## Pressure as a means to set the lattice parameter c of NaCrSe2 (C2/m)

At which pressure does the lattice parameter c of NaCrSe2 (C2/m) reach 7.09 Å, within 0.01 Å? We answer this with PET-OMat-S calculations in UPET. Calculations are available only at 0, 1, 2 and 3 GPa.

The first run, at 0 GPa, gives 7.16 Å.

Because pressure usually shortens the lattice parameters, a value that is too high points to 2 GPa. It gives 7.03 Å.

The last two results, joined by a straight line, meet the target near 1.1 GPa. At 1 GPa, the closest available setting, the value is 7.09 Å.

The result lies within tolerance, so the search stops after three runs.

The complete sequence of runs is given in the following table.

```
pressure (GPa)  c (Å)
0                7.16
2                7.03
1                7.09
```